The maximum atomic spin moment of NiAg2GeO4 (Pmm2) as a function of biaxial strain in the (001) plane, with a search for a target value

Here I determine, with vdW-DF2 calculations in SIESTA 5.4.2, the biaxial strain in the (001) plane at which NiAg2GeO4 (Pmm2) has a maximum atomic spin moment of 0.78 μB within 0.01 μB. All structures come from an earlier relaxation with PBEsol. Only the settings -2, -1, 0, +1 and +2 % can be calculated here.

Starting at -2 %, I get 0.76 μB. The first run uses the setting at one end of the range and gives a value that is too low. Only settings on one side remain, so -1 % comes next. It gives 0.78 μB. It meets the target of 0.78 μB within the tolerance, so I made no further runs.